**Target mean nearest-neighbour distance of TaVO5 (Pm) and the corresponding pressure**

The task is to find the pressure at which the mean nearest-neighbour distance of TaVO5 (Pm) reaches 1.8134 Å, to within 0.0010 Å. Calculations with PBE in GPAW are used to answer it. Only the settings 0, 5, 10, 15 and 20 GPa are available for calculation.

The first run, at 0 GPa, gives 1.8324 Å. With the current result too high, the search moves to 5 GPa, because pressure usually brings the atoms closer together. The new value is 1.8277 Å. On a linear estimate the target lies at roughly 20.2 GPa, so the next run was at 20 GPa. It gives 1.8113 Å. The results at 5 GPa and 20 GPa straddle the target. A run at 15 GPa, in between, gives 1.8170 Å. The bracketing settings 15 GPa and 20 GPa are neighbours, and neither brings the result within tolerance of the target, which is 1.8134 Å. Of the two, 20 GPa is closer, at 1.8113 Å. A linear fit between them meets the target at approximately 18.2 GPa.